**Films with (11-20) faces: a search by density of states near the Fermi level**

Which of 10 films with (11-20) faces has a density of states near the Fermi level of 1.268 states/eV per atom, within 0.030 states/eV per atom? I calculate the density of states near the Fermi level with PBE in GPAW, one candidate at a time.

Here is the mean nearest-neighbour distance of each candidate, as known from previous calculations.

```
candidate        crystal structure                     film  mean nearest-neighbour distance (Å)
AlCu(11-20)                   R-3m                    7.0 Å                                2.562
ZrTiGe2(11-20)               P-6m2                    4.0 Å                                2.636
AuPd(11-20)                      –   7 Å, Pd at the surface                                2.782
Ge3C(11-20)                   P3m1                    3.6 Å                                2.029
Zr3Hf2Ga(11-20)                  –  10 Å, Ga at the surface                                2.977
InHg(11-20)                      –   7 Å, Hg at the surface                                3.076
NaSn2As2(11-20)               R-3m                    6.1 Å                                2.735
InSb2P3(11-20)               P-6m2                    9.3 Å                                2.505
CoNi2Si6(11-20)              P-3m1                    7.6 Å                                2.325
CdCu2Sn(11-20)               P-6m2                    4.2 Å                                2.594
```

I choose the candidates using a trend from earlier results: among films with (11-20) faces, the density of states near the Fermi level is mostly higher where the mean nearest-neighbour distance is larger.

I begin the search with Ge3C(11-20) and obtain 0.171 states/eV per atom. I need a higher value, so I go to a crystal with a larger mean nearest-neighbour distance. For Zr3Hf2Ga(11-20), with 2.977 Å, I get 1.272 states/eV per atom. That fits 1.268 states/eV per atom within the tolerance, and the search ends after two runs.